Among 14 crystals that contain oxygen, I look for a band gap of 6.282 eV within 0.200 eV. Each candidate is calculated in turn with PBE+D3 in CP2K 2026.2. For the crystal structures, I relied on a prior relaxation performed with r2SCAN.

The following table lists the mean atomic mass of all candidates, which is known beforehand.

\begin{tabular}{lr}
\hline
candidate & mean atomic mass (u) \\
\hline
LaHO2 (P2\_1/m) & 42.98 \\
Li2SO4 (P2\_1/c) & 15.71 \\
In2Ge2O7 (Fd-3m) & 44.26 \\
La2O3 (Ia-3) & 65.16 \\
SiSn3O8 (P2) & 42.68 \\
SiGeO4 (P2\_1) & 27.45 \\
HgNO3 (R3m) & 52.52 \\
CdSi2SnO7 (C2) & 36.30 \\
Mg3Zn2CdO6 (P31m) & 34.34 \\
NaAlSi2O6 (C2/c) & 20.21 \\
AgNO3 (R3m) & 33.97 \\
SnO2 (Pbcn) & 50.24 \\
CdGe2SnO7 (C2) & 44.40 \\
La2O3 (P6/mmm) & 65.16 \\
\hline
\end{tabular}

I guide the selection by a trend seen in earlier results for crystals that contain oxygen: a higher mean atomic mass mostly comes with a smaller band gap.

A first calculation for HgNO3 yields 0.000 eV.

With the result below the target, I move to Li2SO4, whose mean atomic mass of 15.71 u is lower. The calculation gives 6.305 eV.

This crystal is the one sought, as its value is close enough to 6.282 eV to meet the tolerance.